The aim is to find the biaxial strain in the (001) plane at which the mean nearest-neighbour distance of InN (rock salt) equals 2.27 Å to within 0.01 Å. I use PBEsol calculations carried out with Quantum ESPRESSO 7.5. Only the settings 0, +0.8, +1.6 and +2.4 % could be computed, so the answer has to be chosen from among them.

At 0 %, the first calculation yields 2.32 Å. I began at an extreme of the setting range and obtained a value above the target. That left settings on one side only, and I continued with +0.8 %, which yielded 2.30 Å.

Moving on in the same direction to +1.6 %, since the last step fell short, I find 2.29 Å. The last step helped but did not go far enough. A run further on, at +2.4 %, yields 2.27 Å. The result agrees with 2.27 Å within the tolerance, which concluded the search. In total I made four runs.

Below, the runs appear in the order of their execution.

| strain (%) | mean nearest-neighbour distance (Å) |
|---|---|
| 0 | 2.32 |
| 0.8 | 2.30 |
| 1.6 | 2.29 |
| 2.4 | 2.27 |